The aim is to find the biaxial strain in the (001) plane at which the volume per atom of Y2Sc3N5 (C2/m) reaches 12.596 Å³, within 0.030 Å³. Calculations with PBE in GPAW 26.7.0 answer this. Only the settings -1.5, -0.75, 0, +0.75 and +1.5 % were available for the runs.

A first calculation at 0 % returns 12.752 Å³.
The value obtained so far is too high. Since stretching a crystal usually gives it more volume, the search moves to -0.75 %. This run gives 12.611 Å³.
The result is within the tolerance. No further runs are needed.